Calculations with SIESTA 5.4.2 at the vdW-DF level are applied to 10 crystals that contain molybdenum, one at a time, to find a crystal whose density of states near the Fermi level is 0.549 states/eV per atom within 0.020 states/eV per atom. Before these calculations, all structures were relaxed using PBEsol. Each candidate's mean atomic mass, known from the outset, is collected in the table that follows.

| candidate | structure | mean atomic mass (u) |
|---|---|---|
| Ta3Mo3N4 | P4mm | 88.7 |
| Ag6Mo | Fm-3m | 106.2 |
| W3Mo2 | I4/mmm | 148.7 |
| W4Mo3 | Fmm2 | 146.2 |
| Sr2MoO4 | I4/mmm | 47.9 |
| Tl6Mo | Fm-3m | 188.9 |
| WMo | Cmmm | 139.9 |
| CoNi2PtMo4 | P4/mmm | 94.4 |
| AlMoB | Cmcm | 44.6 |
| WMoC | P3m1 | 97.3 |

The choice of candidates was guided by earlier results for crystals that contain molybdenum, in which a higher mean atomic mass is mostly accompanied by a higher density of states near the Fermi level.

The first calculation, for WMoC, returns 0.466 states/eV per atom. The value lies below the target, which points to a candidate whose mean atomic mass is higher. For Ag6Mo, with 106.2 u, the result is 0.494 states/eV per atom. The linear estimate points to a mean atomic mass of about 123.7 u, and among the crystals still available WMo, at 139.9 u, lies closest. It gives 0.550 states/eV per atom. This crystal is therefore the one that was sought, and the search ended there.